Find one of 9 crystals of space group P-1 that contain silicon whose mean nearest-neighbour distance is 2.377 Å, within 0.020 Å. You compute the candidates one after another using MACE-MPA-0 in MACE 0.3.16.

The table below lists the mean atomic mass of every candidate, which is already known.

| candidate | mean atomic mass (u) |
|---|---|
| Cs2Na2SiO4 | 44.9 |
| ZrTiSiSnO8 | 34.5 |
| Si4GeSn | 50.6 |
| TiSiSn2O8 | 36.8 |
| Al2SiO5 | 20.3 |
| NiPd2PtSi4 | 72.4 |
| Cr2WMoSi8 | 50.7 |
| ZrSi2GeO8 | 29.0 |
| Zr2SiSnO8 | 38.1 |

Earlier results for crystals of space group P-1 that contain silicon show that a higher mean atomic mass mostly goes with a larger mean nearest-neighbour distance. We use this to choose the next candidate.

1. For TiSiSn2O8, the first candidate, you obtain 1.886 Å.
2. Since the value falls short of the target, NiPd2PtSi4 comes next, with a higher mean atomic mass of 72.4 u. It gives 2.389 Å.

The value is close enough to 2.377 Å, so this crystal is the answer.